At which strain along [010] under uniaxial stress does Ge4TeSe2S (Pm) reach a minimum direct gap of 0.691 eV, within 0.005 eV? rev-vdW-DF2 calculations in VASP answer this. The calculations can be run at -2.25, -1.5, -0.75 and 0 % and at no other setting.

At -2.25 %: 0.741 eV. With the extreme setting the value is too high, which leaves settings on one side only. -0.75 % comes next and gives 0.657 eV. A straight line through the last two runs reaches the target near -1.36 %. The nearest available setting, -1.5 %, gives 0.694 eV. This lies within the tolerance. Done after three runs.